At which biaxial strain in the (0001) plane does the band gap of GeBi2Te4 (R-3m) come to 0.57 eV, within 0.01 eV? Calculations with rev-vdW-DF2 in VASP answer the question. A run is possible at -1, 0, +1 and +2 %, and at no setting in between or beyond.

Starting at 0 %, the calculation gives 0.50 eV.
The value lies below the target. A single run cannot tell the direction, so we try +2 % next and obtain 0.40 eV.
Drawing a straight line through the last two results, we expect the target at about −1.4 %. The run at −1 %, the nearest option, yields 0.57 eV.
The result is close enough to the target, and no further run is needed.